Progress on finding the strain along [010] under uniaxial stress that gives Si7Ge3 (Cm) the wanted volume per atom

Our aim was to locate the strain along [010] under uniaxial stress at which Si7Ge3 (Cm) has a volume per atom of 22.65 Å³, allowing a deviation of 0.01 Å³, and we did this through a series of GFN1-xTB calculations in tblite. The set of settings we were able to run comprises -2.4, -1.6, -0.8 and 0 % and nothing else.

At −0.8 %, the first calculation returned 22.56 Å³.

The value obtained so far was too low, and since stretching a crystal usually gives it more volume, the search moved to 0 %, which gave 22.65 Å³.

Since this is within the tolerance, the search was complete.